Finding a crystal with a chosen band gap among crystals that contain indium

The question is which of 10 crystals that contain indium reaches a band gap of 1.171 eV, to within 0.090 eV. Each candidate is calculated in turn using PBE0 in the unnamed code. Before these calculations, the structures were relaxed with a different method, LDA.

Below, the table lists the mean atomic mass of each candidate, which is already known.

```
candidate	structure	mean atomic mass (u)
InAlN2	P3m1	42
InAs	wurtzite	95
InP	wurtzite	73
ScInCdO4	R3m	48
InGaZnO4	R3m	45
InN	wurtzite	64
Y2ScInN4	R-3m	49
AlIn3P4	P-43m	62
InSb	wurtzite	118
Ga2In3As2P3	Imm2	73
```

Earlier results for crystals that contain indium show that those with a higher mean atomic mass mostly have a smaller band gap. This was used to guide the choice of the next candidate.

We start with Ga2In3As2P3, which gives a band gap of 2.014 eV.

The result is above the target, so we choose a crystal with a higher mean atomic mass, namely InAs (95 u). It gives 1.216 eV.

This crystal is therefore the one the search was looking for.